**Selecting from crystals that contain magnesium by Debye temperature**

Which of 11 crystals that contain magnesium has a Debye temperature of 366.20 K, within 20.00 K? The Debye temperature is calculated with r2SCAN in the unnamed plane-wave code, one candidate at a time.

The table lists the volume per atom of each candidate from earlier calculations.

| candidate | volume per atom (Å³) |
|---|---|
| MgCu2 (P6/mmm) | 14.04 |
| Mg2TaSb3O12 (Cmm2) | 11.29 |
| MgGaInTe4 (I-4) | 34.13 |
| Mg2Zn3CdO6 (R3) | 12.44 |
| MgCd5SeS5 (P31m) | 25.48 |
| Mg2SnS3 (Immm) | 20.25 |
| MgNi5Te6 (P-31m) | 19.52 |
| MgCr2O4 (I4_1/amd) | 10.33 |
| MgTe (zinc blende) | 33.78 |
| Mg3Sb2 (P-3m1) | 26.18 |
| MgSn2Sb2 (R-3m) | 28.45 |

The choice is guided by earlier results for crystals that contain magnesium: where the volume per atom is larger, values of Debye temperature are mostly lower.

The first result, for Mg3Sb2, is 245.09 K. The value is too low, so MgNi5Te6 is tried next for its smaller volume per atom of 19.52 Å³. It gives 224.99 K. The result for MgNi5Te6 moved away from the target, against the rule of thumb, so the volume per atom is not all that counts. The search goes on. To bring the value up, a crystal with a smaller volume per atom is chosen: Mg2TaSb3O12, at 11.29 Å³. It gives 595.73 K. Through the last two results, a straight line meets the target near a volume per atom of 16.39 Å³. MgCu2, with 14.04 Å³, is closest of those left and gives 359.95 K. The search therefore ends here with the crystal sought.